To identify, among 10 crystals of space group F-43m that contain sulfur, a crystal with a lattice parameter a of 10.0356 Å to within 0.1000 Å, SevenNet-l3i5 calculations in SevenNet 0.13.0 are carried out for one candidate after another. The mean atomic mass is already known for every candidate and is listed in the following table.

```
candidate  mean atomic mass (u)
LiTi4CuS8                 37.03
VCr4CuS8                  41.35
InBSF4                    33.38
LiHf4CuS8                 74.35
LiZr4CuS8                 49.42
ZnSO4                     26.91
CaSO4                     22.69
Lu4MgHgS8                 84.38
HgSO4                     49.44
LiMn4CuS8                 39.05
```

Which candidate to try is decided with reference to crystals of space group F-43m that contain sulfur, for which earlier work shows that a higher mean atomic mass is mostly accompanied by a larger lattice parameter a.

We begin with LiZr4CuS8, which gives 10.5337 Å. This is too high, so a crystal with a lower mean atomic mass is taken next: VCr4CuS8, whose mean atomic mass is 41.35 u. It gives 9.9861 Å. This is the crystal that was looked for, and no further candidates need be examined.